Let us find the biaxial strain in the (110) plane at which TaC (rock salt) reaches a density of 14.61 g/cm³, to within 0.01 g/cm³. We try settings one at a time, calculating each with the unnamed plane-wave code at the r2SCAN level. For this exercise, a calculation can be done at -1.5, -1, -0.5 and 0 %, but not in between or beyond these values.

Our first try is at 0 %, and it comes out at 14.42 g/cm³. The current value is too low, and stretching a crystal usually lowers its density. Both together point to -0.5 % as the next setting. Running it gives 14.52 g/cm³. Drawing a straight line through the last two points, we expect the target near -0.95 %. We run the closest setting, -1 %, and get 14.61 g/cm³. That is within the tolerance of the target, so no further runs are needed.